We want to find the biaxial strain in the (11-20) plane at which Y2ZnO4 (R3m) has a volume per atom of 14.511 Å³, allowing a tolerance of 0.030 Å³. The calculations use PET-OMat-S in UPET. The calculations are restricted to the following settings: -4.5, -3, -1.5 and 0 %.

We begin at -3 %, which yields 14.324 Å³. With the value too low, the choice of the next setting follows from the fact that stretching a crystal usually gives it more volume. Accordingly, -1.5 % is tried next, and it yields 14.522 Å³. The search is therefore complete after two runs.